Determination of the biaxial strain in the (0001) plane that gives Ni3IrSi8 (R-3m) a specified strain normal to the plane

For Ni3IrSi8 (R-3m), the biaxial strain in the (0001) plane is varied until the calculated strain normal to the plane equals -0.90 % within 0.20 %. All runs use PBE in CP2K 2026.2. Calculations are available only at the following settings: -2.4, -1.2, +1.2 and +2.4 %.

A first calculation at -2.4 % yields 2.32 %.

With the result too high, the next setting is chosen on the side indicated by physics: a crystal that is stretched in a plane usually gets thinner across it. The run at +1.2 % returns -0.77 %. This is within the tolerance of the target, and the search ends.